Calculations with PBEsol in VASP 6.6.1 seek the biaxial strain in the (11-20) plane at which the mean nearest-neighbour distance of CoCuSn2 (P-3m1) equals 2.509 Å, within 0.002 Å. The possible settings are -2.4, -1.6, -0.8 and 0 %. Values between them were not calculated.

The search starts at 0 %. This gives 2.548 Å. The result so far was too high. Since stretching a crystal usually moves its atoms apart, the next run used -1.6 %. It gave 2.522 Å. The last two runs define a straight line. It meets the target at about -2.40 %. The next run is at -2.4 %, the nearest setting. The result is 2.508 Å. This is close enough to the target. The search took three runs in all.